Calculations with PBE in CP2K determine at which biaxial strain in the (100) plane the density of CaMgF4 (P4/mmm) comes to 3.15 g/cm³ within 0.01 g/cm³. The available settings are limited to -2, -1, 0, +1 and +2 %.

At 0 %, the first calculation yields 3.12 g/cm³. So far the result is too low. From physics, stretching a crystal usually lowers its density. This points to −1 %, and the run gives 3.15 g/cm³. This satisfies the tolerance, and the search concludes.